The question here is at which biaxial strain in the (0001) plane the maximum zone-centre phonon frequency without LO shift of GaInP2 (P3m1) comes within 1 cm⁻¹ of 344 cm⁻¹. I answered it with PBEsol calculations in VASP. Only the settings -2.4, -1.2, 0, +1.2 and +2.4 % are open to calculation here.

At 0 %, the first run gives 353 cm⁻¹.

The value is too high. With a single run the direction is not yet clear, so I tried +1.2 % next, which gives 348 cm⁻¹.

Taking the last two runs and joining them by a straight line gives about +2.2 % for the target. Running +2.4 %, the closest available, gives 344 cm⁻¹.

That result lies close enough to the target of 344 cm⁻¹, and the search stops after three runs.